Target: a lattice parameter c of 39.20 Å for Hf2Ta3C5 (R-3m), within 0.01 Å. Calculations with PBE in VASP search over pressure. Only the settings 0, 1.5, 3 and 4.5 GPa are available for runs.

Starting at 0 GPa gives 39.34 Å. So far the result is too high, and pressure usually shortens the lattice parameters. The search therefore moves to 1.5 GPa: 39.27 Å.

On a straight line through the last two points, the target lies at about 3.0 GPa. A run at the nearest setting, 3 GPa, gives 39.21 Å. The result lies within tolerance, and the search is complete after three runs.

Every run described, listed in order:

| pressure (GPa) | c (Å) |
|---|---|
| 0 | 39.34 |
| 1.5 | 39.27 |
| 3 | 39.21 |